# Screening crystals of space group Cm for a chosen bulk modulus

Goal: among 11 crystals of space group Cm, find one whose bulk modulus is 64.0 GPa within 5.0 GPa. Calculations use PBEsol in the unnamed plane-wave code, one crystal at a time. Here is the mean nearest-neighbour distance of each candidate, taken from earlier calculations.

| candidate | mean nearest-neighbour distance (Å) |
|---|---|
| Al5InN6 | 1.9060 |
| ScAlO3 | 1.8906 |
| TaNbBi2 | 2.8504 |
| Ga5InN6 | 1.9558 |
| HgCdTe2 | 2.8118 |
| Al2BSb2As | 2.2871 |
| LuY2ScO6 | 2.1237 |
| AlIn4Sb5 | 2.7593 |
| Ge2SnC3 | 2.0023 |
| Nb2As3P | 2.5716 |
| Si6GeSn | 2.3823 |

In crystals of space group Cm, a lower bulk modulus mostly goes with a larger mean nearest-neighbour distance, according to earlier results. This guides the search.

We start with Ge2SnC3, which gives 163.8 GPa. The value is above the target. We move to a larger mean nearest-neighbour distance and try AlIn4Sb5 (2.7593 Å), which gives 44.4 GPa. From the last two results, a straight line gives about 2.6350 Å for the mean nearest-neighbour distance. We take Nb2As3P (2.5716 Å) and get 143.3 GPa. The search ends without a match. The results so far and the search rule point to a mean nearest-neighbour distance between 2.5716 Å and 2.7593 Å. No untried candidate lies in that range. The closest result was for AlIn4Sb5, at 44.4 GPa.